The maximum zone-centre phonon frequency without LO shift of ZrTiCN (P4/mmm) depends on the strain along [100] under uniaxial stress. Runs with r2SCAN in VASP are used to find where it comes to 613.34 cm⁻¹, within 1.00 cm⁻¹. Runs can only be done at -1.5, 0, +1.5 and +3 %. Nothing in between is available.

The first run, at 0 %, gives 596.89 cm⁻¹.

With the value too low and no trend from one run, the next calculation at +3 % gives 588.35 cm⁻¹.

The last step went the wrong way, so the next run is at −1.5 %, on the other side. It gives 612.98 cm⁻¹.

The target of 613.34 cm⁻¹ is met within the tolerance, and the search finishes after three runs.